rev-vdW-DF2 calculations in VASP are used to find the biaxial strain in the (001) plane that gives Mo4Te7Se (Pm) a volume per atom of 23.92 Å³. A result within 0.04 Å³ counts as a match. Calculations can be run at -2.4, -1.6, -0.8 and 0 % and at no other settings.

At 0 %, the first result is 24.77 Å³. A value that is too high calls for a change of setting. It is known that stretching a crystal usually gives it more volume. This points to -1.6 %. With -1.6 %, the value is 24.19 Å³. By a straight line through the last two results, the target lies at about -2.34 %. -2.4 % is the nearest setting that can be used. It gives 23.91 Å³. That is within the allowed distance from 23.92 Å³. The search is complete.